# Finding the strain along [0001] under uniaxial stress that gives K3Au3Sb2 (R-3m) a chosen mean nearest-neighbour distance

We want to find the strain along [0001] under uniaxial stress at which K3Au3Sb2 (R-3m) has a mean nearest-neighbour distance of 3.048 Å, with a tolerance of 0.002 Å. To do this, we run PET-OMat-S calculations in UPET at several settings. The calculations can only be run at the following settings: -1.5, -0.75, 0, +0.75 and +1.5 %.

Our first calculation is at 0 %. The result is 3.068 Å.

The result so far is too high. Since stretching a crystal usually moves its atoms apart, the next setting should lie on the side that corrects this, so we ran -0.75 %, which gave 3.060 Å.

A straight line through the last two runs reaches the target at about -1.88 %. The nearest available setting is -1.5 %, which gives 3.049 Å.

This meets the target within the tolerance, and the search stops here. All together, three runs were made.